Calculations with HSE06+D3 in VASP are used to identify, among 9 crystals of space group P1, a crystal with a band gap of 1.62 eV, within 0.07 eV. Candidates are taken one at a time.

For each candidate, the volume per atom has been determined in earlier calculations:

```
candidate       volume per atom (Å³)
AlIn3Se4                       28.86
ZrSeS                          24.67
AlIn2Se3                       28.41
P4SeS5                         24.51
BiSb5Te3Se4S2                  28.96
Al3GaTe10                      32.90
AlGa3Te10                      32.68
P8Se11S                        26.31
Bi3Sb3Te3Se4S2                 29.39
```

Previous results for crystals of space group P1 show volume per atom and band gap varying in opposite directions in most cases, those with a larger volume per atom having a smaller band gap. This was used to direct the search.

1. P8Se11S is calculated first and gives 2.81 eV.
2. The value exceeds the target. The next candidate therefore has a larger volume per atom: AlGa3Te10, at 32.68 Å³, which gives 0.97 eV.
3. This result is too low, so a crystal with a smaller volume per atom is taken next: Bi3Sb3Te3Se4S2, with 29.39 Å³. It gives 1.18 eV.
4. To raise the result, a candidate with a smaller volume per atom is selected: AlIn3Se4 (28.86 Å³), giving 1.61 eV.

This crystal is therefore the one sought.